We have 11 crystals that contain cobalt and want one whose formation energy is −0.848 eV/atom, give or take 0.040 eV/atom. The formation energy is calculated with PBE in VASP, one candidate at a time.

The table gives the known mean atomic mass of each candidate.

| candidate | structure | mean atomic mass (u) |
|---|---|---|
| CoNiCuSn | P2_1/m | 75.0 |
| ErCo4B4 | P4_2/nmc | 49.6 |
| AlCo2CuO4 | C2/m | 34.0 |
| Sr2CoWS6 | Fm-3m | 61.0 |
| BaCo2As2O8 | R-3 | 41.0 |
| HfCo3C4 | P6_3/m | 50.4 |
| Dy6Co6P17 | I-43m | 64.0 |
| ScTaCo2 | P4/mmm | 85.9 |
| Li4Co3MoP4 | Amm2 | 35.4 |
| TiAl4CoNi2 | Pmmm | 41.5 |
| Er3MnCo5 | R-3 | 94.6 |

In earlier results for crystals that contain cobalt, those with a higher mean atomic mass have tended to show a higher formation energy, and we use that to choose the next candidate.

The search opens with ScTaCo2. Its formation energy is −0.270 eV/atom. Too high. Going to a lower mean atomic mass, we tried Sr2CoWS6 (61.0 u) and got −0.839 eV/atom. This crystal meets the target of −0.848 eV/atom, which completes the search.